The task is to find the biaxial strain in the (10-10) plane at which the minimum optical phonon frequency of NaNbS2 (P6_3/mmc) reaches 46.9 cm⁻¹, within 0.8 cm⁻¹. Calculations with PBE in VASP answer it. The search is limited to -3, -1.5, 0, +1.5 and +3 %. Runs cannot be made at any other setting.

The search starts at 0 %. The result is 51.8 cm⁻¹. That is too high. The direction is not yet known. A second run goes at -3 %. It gives 59.4 cm⁻¹.

A straight line through the last two runs reaches the target at about +1.9 %. The nearest available setting is +1.5 %. It gives 47.0 cm⁻¹. The target is met. The search ends here, after three runs.